At which pressure does the volume per atom of HfWCN (R3m) come to 10.72 Å³, within 0.03 Å³? We answer this with PBE calculations in VASP 6.6.1. The available settings are 0, 5, 10 and 15 GPa. No others can be used.

At 0 GPa, the first run yields 11.20 Å³.

The value so far is too high. We know that pressure lowers the volume per atom. The next setting is therefore 10 GPa. It gives 10.85 Å³.

The linear estimate from the last two runs is about 13.7 GPa. We run the nearest setting, 15 GPa. The result is 10.70 Å³.

The target of 10.72 Å³ is met within the tolerance. The search stops here.